Which biaxial strain in the (0001) plane gives Sc2RuBiO6 (R3) the strain normal to the plane we want?

We want to know at which biaxial strain in the (0001) plane the strain normal to the plane of Sc2RuBiO6 (R3) comes to -1.96 %, allowing 0.20 % either way. PBE calculations in Quantum ESPRESSO will tell us. The available runs cover -1.5, -0.75, +0.75 and +1.5 %, and no other settings.

We start at -0.75 % and get 1.01 %. We move to +0.75 %, since the value so far is too high and a crystal that is stretched in a plane usually gets thinner across it. This run gives -0.98 %. Drawing a straight line through the last two results, we expect the target at about +1.49 %. We run at the closest available setting, +1.5 %, and get -1.95 %. This lies within the tolerance of the target, so no further runs are needed.

The table below lists all the runs described above, in the order in which they were made.

| strain (%) | normal strain (%) |
|---|---|
| -0.75 | 1.01 |
| 0.75 | -0.98 |
| 1.5 | -1.95 |